For Ti3Nb (Imm2), which biaxial strain in the (100) plane brings the density to 5.752 g/cm³, within 0.010 g/cm³? We calculate it with PBE, using VASP 6.6.1. Only -3, -2, -1 and 0 % are possible settings for a run here.

Run one, at 0 %: 5.599 g/cm³. We are too low at the moment. We know that stretching a crystal usually lowers its density. That points to -2 %, which gives 5.748 g/cm³. This is close enough to 5.752 g/cm³, within the tolerance. The search ends after two runs.